Which of 16 crystals of space group P4/mmm has a longitudinal speed of sound of 5.313 km/s, within 0.200 km/s? The longitudinal speed of sound is calculated for one candidate at a time, with PET-OMAD-S in UPET 0.3.1.

Earlier calculations give the mean nearest-neighbour distance of each candidate. The table lists them.

| candidate | mean nearest-neighbour distance (Å) |
|---|---|
| Hf2CN | 2.275 |
| TiTa2Ru3 | 2.679 |
| TiTa3C4 | 2.168 |
| MgCdO2 | 2.258 |
| SrPbF4 | 2.511 |
| RbKH2 | 2.890 |
| TiAlW2 | 2.683 |
| ZnAgPt2 | 2.669 |
| HgPbTeS | 2.911 |
| Ta2SiC | 2.391 |
| YMg2SbC | 2.444 |
| CsBi | 3.528 |
| TaW2Mo | 2.750 |
| Ti2PtW | 2.705 |
| TiNbC2 | 2.185 |
| LaSnPb2 | 3.424 |

Among crystals of space group P4/mmm, earlier results link mean nearest-neighbour distance and longitudinal speed of sound. A larger mean nearest-neighbour distance mostly means a lower longitudinal speed of sound. We pick candidates on that basis. The calculation for LaSnPb2 comes first. It gives a longitudinal speed of sound of 2.543 km/s. This is too low, so we need a smaller mean nearest-neighbour distance. TaW2Mo has 2.750 Å. Its result is 4.786 km/s. From the last two results, a straight line points to a mean nearest-neighbour distance near 2.592 Å. ZnAgPt2 is nearest among the rest, at 2.669 Å. It gives 3.946 km/s. This is further from the target, not closer. So the mean nearest-neighbour distance is not the only factor. We go on with the search after ZnAgPt2. We are below the target. The next crystal, Hf2CN, has a smaller mean nearest-neighbour distance (2.275 Å) and gives 5.931 km/s. A linear estimate from the last two results gives a mean nearest-neighbour distance of about 2.398 Å. The closest remaining candidate is Ta2SiC (2.391 Å). Its result is 5.302 km/s. The result meets 5.313 km/s. This is the crystal we sought, found after five runs.